Among 13 crystals of space group Cmmm, we look for one with a density of 8.1 g/cm³, to within 0.2 g/cm³. Candidates are calculated one after another with WC in SIESTA 5.4.2. The following table lists the mean atomic mass of the candidates, which is known beforehand.

| candidate | mean atomic mass (u) |
|---|---|
| Zr2TiPb3O9 | 66 |
| Mg3ZnO4 | 25 |
| BaSrO4 | 48 |
| Pd2Pt | 136 |
| BaSr2Ti3O9 | 40 |
| BaSrZr2O6 | 50 |
| Ti2VWO8 | 38 |
| NbMo3 | 95 |
| Mn3Zn4Ag | 67 |
| NbVO4 | 35 |
| InTl2Br3 | 127 |
| MgZnSn2O4 | 49 |
| Ga3Ni5 | 63 |

Within crystals of space group Cmmm, earlier results show that candidates with a higher mean atomic mass mostly have a higher density. The next candidate is chosen accordingly. First candidate: BaSr2Ti3O9, with 5.5 g/cm³. Too low. Next is a crystal with a higher mean atomic mass, namely Mn3Zn4Ag (67 u), which gives 8.2 g/cm³. The result is within the tolerance, so this is the crystal that was looked for.